## Finding the biaxial strain in the (100) plane at which TiTa (P4/nmm) reaches a target in-plane stress

This section determines which biaxial strain in the (100) plane brings the in-plane stress of TiTa (P4/nmm) to 4.56 GPa within 0.40 GPa, using PBEsol in GPAW 26.7.0. Calculations are available only at -3, -1.5, +1.5 and +3 %.

The search starts at -1.5 %, where the result is -2.55 GPa. So far the value is too low. It is known that more stretching needs more tensile stress. The next run accordingly used +3 % and obtained 4.46 GPa. This result, 4.46 GPa at +3 %, meets the target of 4.56 GPa, so the search ends after two runs.